At which pressure does the maximum zone-centre phonon frequency without LO shift of WSi2 (I4/mmm) come to 461 cm⁻¹, within 1 cm⁻¹? PBEsol calculations in the unnamed code were used to find out. Runs were possible only at 0, 2, 4 and 6 GPa.

A first calculation at 2 GPa returned 456 cm⁻¹. Too low. A further run at 0 GPa was made to establish the direction and returned 451 cm⁻¹. The last two runs, joined by a straight line, indicated about 4.0 GPa. At 4 GPa, the closest available, the result was 461 cm⁻¹. That value lay within the tolerance, and the search was closed.

All runs from the steps above were collected in the table below, earliest first.

| pressure (GPa) | max. phonon at Γ, no LO shift (cm⁻¹) |
|---|---|
| 2 | 456 |
| 0 | 451 |
| 4 | 461 |